The task in this exercise is to find the share of Si replaced by Al that brings the lattice parameter c of CuSiO3 (Pmma) to 4.7145 Å, to within 0.0020 Å, using rVV10 as implemented in the unnamed code. Calculations are available only at the following settings: 0, 8.33, 12.5 and 25 %.

A first calculation at 8.33 % returns 4.7340 Å.

The value is too high, but one result does not show the direction. A second run at 0 % gives 4.7134 Å.

Here the result meets the target within the tolerance, and the search is complete after two runs.

An interpolated estimate for exactly 4.7145 Å is about 0.44 %.